Calculations with PBE, run in CP2K 2026.2, were used to find the share of Ta replaced by Nb that brings the density of LiTa2InN4 (I-4m2) to 9.543 g/cm³, allowing a deviation of 0.200 g/cm³. For this question the available runs cover 0, 25, 50, 75 and 100 % only.

The search begins at 100 %, where the result is 6.843 g/cm³. The opening run sat at the end of the available range and fell short of the target. Only one direction is left to try, so 50 % follows, with a result of 8.552 g/cm³. A straight line through the last two runs reaches the target at about 21 %. The nearest available setting is 25 %, which gives 9.407 g/cm³. This meets the target of 9.543 g/cm³ within the tolerance, and the search is complete.